The question is this. At what share of C replaced by N does the volume per atom of HfC (rock salt) reach 11.54 Å³, within 0.04 Å³? We answer it with PBEsol calculations in VASP. Calculations can be run at 0, 25, 50, 75 and 100 %, and at no other setting.

The first run is at 0 %. It gives 12.21 Å³. The first setting was the outermost one available. Its value was too high. So the remaining choices all lie on one side. We try 25 % next and obtain 11.99 Å³. On a straight line through the last two results, the target lies at about 76 %. At 75 %, the nearest available setting, we get 11.53 Å³. This meets the target of 11.54 Å³. We stop here.